We look among 11 crystals that contain ruthenium for one with a maximum zone-centre phonon frequency without LO shift of 364 cm⁻¹, within 20 cm⁻¹. The maximum zone-centre phonon frequency without LO shift is calculated with PBE in SIESTA, one candidate after another.

Earlier calculations provide the mean nearest-neighbour distance of every candidate. These values are collected in the following table.

| candidate | structure | mean nearest-neighbour distance (Å) |
|---|---|---|
| ScRu | CsCl type | 2.7828 |
| Na4PtRuSb4 | C2/m | 2.8663 |
| AlRu | CsCl type | 2.6047 |
| RuSb2 | Pnnm | 2.6694 |
| Al2CoRu | Heusler | 2.5473 |
| LiRuN | P6_3mc | 2.0846 |
| TaAlRu2 | Heusler | 2.6814 |
| NbRu | CsCl type | 2.7529 |
| ScRu3C | Pm-3m | 2.2101 |
| Ir3RuO8 | R-3 | 2.0071 |
| TaRu | CsCl type | 2.7501 |

For crystals that contain ruthenium, earlier results indicate that the maximum zone-centre phonon frequency without LO shift is mostly lower where the mean nearest-neighbour distance is larger. The choice of candidates follows this trend.

The first candidate is TaRu. Its maximum zone-centre phonon frequency without LO shift is 138 cm⁻¹.

The result lies below the target, and we therefore turn to a crystal with a smaller mean nearest-neighbour distance: Al2CoRu, whose mean nearest-neighbour distance is 2.5473 Å. It gives 354 cm⁻¹.

This is close enough to the target of 364 cm⁻¹, so this is the crystal we set out to find.